# Locating a prescribed isotopically pure lattice thermal conductivity at 300 K within crystals of space group P3m1

The aim is to find, among 11 crystals of space group P3m1, one with an isotopically pure lattice thermal conductivity at 300 K of 46 W/(m K), within 2 W/(m K). Candidates are calculated one after the other with PBEsol in GPAW.

Known values of the transverse speed of sound, from previous calculations, for all candidates:

```
candidate  transverse speed of sound (km/s)
MgGeN2                                 4.05
Al2AsP                                 3.65
AlGaBAs3                               3.25
ZrSiC2                                 3.43
ZnBeS2                                 3.59
InAlN2                                 3.64
ZnCdSeS                                2.05
ZrGeC2                                 3.14
AlInAsP                                2.81
Al2InAs3                               2.79
Al3As2P                                3.55
```

Earlier results for crystals of space group P3m1 show that those with a higher transverse speed of sound mostly have a higher isotopically pure lattice thermal conductivity at 300 K. This guides the choice of candidates.

For MgGeN2, the first candidate, the isotopically pure lattice thermal conductivity at 300 K is 65 W/(m K). The result exceeds the target. Next comes ZnBeS2, whose transverse speed of sound is lower at 3.59 km/s. Result: 34 W/(m K). Fitting a straight line to the last two points places the target near a transverse speed of sound of 3.77 km/s. Al2AsP, with 3.65 km/s, is nearest among those left and yields 46 W/(m K). With this result inside the tolerance, the crystal is identified and the search is complete after three runs.